# Search among crystals of four elements for a chosen elastic constant C13

This section describes a search among 11 crystals of four elements for an elastic constant C13 of 74 GPa, within a tolerance of 3 GPa. Each candidate was calculated in turn with PBEsol as implemented in the unnamed plane-wave code. From earlier calculations, the volume per atom of each candidate is known. We list these values here.

| candidate | volume per atom (Å³) |
|---|---|
| Na2TaNbO6 (P4/mmm) | 12.277 |
| Hf2TiC2N (P-3m1) | 11.248 |
| Zn2BeSe2S (P3m1) | 19.577 |
| Zn2Cd2TeS3 (R3m) | 23.871 |
| ZrTi2WC4 (I-4m2) | 10.605 |
| ScCu2N2Cl (P-6m2) | 12.559 |
| YSc2In2N5 (R3m) | 12.324 |
| Zn3HgSe2S2 (P3m1) | 22.240 |
| Sr2LaRuO6 (R-3) | 14.506 |
| AlGaInSb3 (P6_3mc) | 30.757 |
| B5SbAsP3 (R3m) | 13.152 |

The choice is guided by earlier results for crystals of four elements: those with a larger volume per atom mostly have a lower elastic constant C13.

For the first candidate, Zn2Cd2TeS3, the calculation yields an elastic constant C13 of 40 GPa.

The result falls short of the target, which points to a crystal with a smaller volume per atom. For Zn2BeSe2S, with 19.577 Å³, the value is 43 GPa.

Since the result is too low, we moved to a smaller volume per atom and calculated B5SbAsP3 (13.152 Å³), obtaining 45 GPa.

Too low a value calls for a smaller volume per atom. The next candidate is ZrTi2WC4, at 10.605 Å³, and it gives 124 GPa.

A straight line through the last two results puts the target at a volume per atom of about 12.217 Å³. Of the candidates left, Na2TaNbO6 comes nearest (12.277 Å³), and it gives 74 GPa.

With this result, the crystal is identified after five runs.